### Searching crystals that contain barium for a chosen effective electron mass

This search goes through 11 crystals that contain barium to find one with an effective electron mass of 1.07 mₑ, within 0.02 mₑ. Candidates are calculated one by one with RPBE, using VASP. The structures used here are not relaxed with the same method. They were relaxed earlier with PBEsol.

Earlier calculations give the minimum direct gap of each candidate, as listed below.

```
candidate              minimum direct gap (eV)
BaSrBi4O12 (P2/m)                          1.6
RbBaI3 (Pnma)                              3.8
Ba3HfTi2O9 (P4mm)                          2.0
BaInAs (P3m1)                              0.8
BaCa2As2 (Cmc2_1)                          1.0
Ba3ZrTi2O9 (P4mm)                          2.1
Ba3Ti2SnO9 (P4/mmm)                        2.0
Ba10P5Br4Cl (R-3m)                         1.3
Ba10As5Br4Cl (R-3m)                        1.2
BaSrAs4O12 (P2/m)                          3.6
Ba3CaNb2O9 (P6_3/mmc)                      3.3
```

To decide which candidate to try, we use what is known about crystals that contain barium. Earlier results show that those with a larger minimum direct gap mostly have a larger effective electron mass. The first candidate is Ba10As5Br4Cl. Its effective electron mass comes out as 0.44 mₑ. To raise the result, we choose a larger minimum direct gap. The candidate RbBaI3 (3.8 eV) gives 1.06 mₑ. This crystal meets the target of 1.07 mₑ within the tolerance. The search ends here, after two runs.